Search for AlGaO3 (R3c): at what strain along [0001] under uniaxial stress is the density equal to 5.19 g/cm³, within 0.01 g/cm³? Each run is a SevenNet-l3i5 calculation in SevenNet 0.13.0. Runs are available only at -3, -2, -1 and 0 %.

Starting at -1 % gives 5.16 g/cm³.

Current value: too low. It is known that stretching a crystal usually lowers its density. That points to -2 %, which gives 5.19 g/cm³.

This meets the target of 5.19 g/cm³. No further runs.